There are 15 candidates, all of them crystals of space group Cm. We want one with an effective hole mass of 0.365 mₑ, accurate to 0.020 mₑ. The calculations use LDA, run in CP2K 2026.2.

Before starting, we collect the band gap of each candidate. These results come from earlier calculations and appear in the table below.

| candidate | band gap (eV) |
|---|---|
| GaAl3N4 | 3.767 |
| AlGa3AsP3 | 1.383 |
| Al3GaO6 | 3.809 |
| B3AsP2 | 0.954 |
| MgZn2CdSeS3 | 1.518 |
| Cd6Te5Se | 0.481 |
| Al4SbAs3 | 1.087 |
| MgZn2CdSe2S2 | 1.435 |
| Zn4Te3S | 0.600 |
| AlGaIn2N4 | 0.948 |
| Mg2ZnCdTe4 | 1.355 |
| Zn3Al3Sb2AsSe3 | 0.512 |
| Al2GaSb2As | 0.799 |
| Mg3Pb5Te6Se2 | 0.564 |
| Al6As5P | 1.465 |

Among crystals of space group Cm, a larger band gap mostly goes with a larger effective hole mass. This is known from earlier results. It helps us choose the next candidate.

A first calculation for Al4SbAs3 yields an effective hole mass of 0.234 mₑ. The last result lies below the target. We pick Mg2ZnCdTe4, since its band gap of 1.355 eV is larger. Its result is 0.330 mₑ. A linear estimate from the last two results suggests a band gap of about 1.453 eV. Among those left, Al6As5P is nearest, at 1.465 eV. Its result is 0.256 mₑ. The rule of thumb fails for Al6As5P. Its result lies further from the target. The band gap is only a rough guide, and we continue. We are below the target. We therefore move to a larger band gap. The candidate MgZn2CdSeS3 has 1.518 eV and gives 0.353 mₑ. That is close enough to 0.365 mₑ. This crystal is our answer.